Looking for the biaxial strain in the (001) plane that gives WMoO6 (Amm2) a strain normal to the plane of 0.804 % (within 0.200 %). Using PBE in CP2K. Settings are limited to -1.6, -0.8, +0.8 and +1.6 %. Other values cannot be run.

First run at +1.6 %: −1.496 %.

+0.8 % is next, because a crystal that is stretched in a plane usually gets thinner across it and the value so far is too low. It gives −0.769 %.

A line through the last two points hits the target near −0.93 %. Closest option is −0.8 %. Got 0.857 %.

This is within the tolerance of the target. The search ends.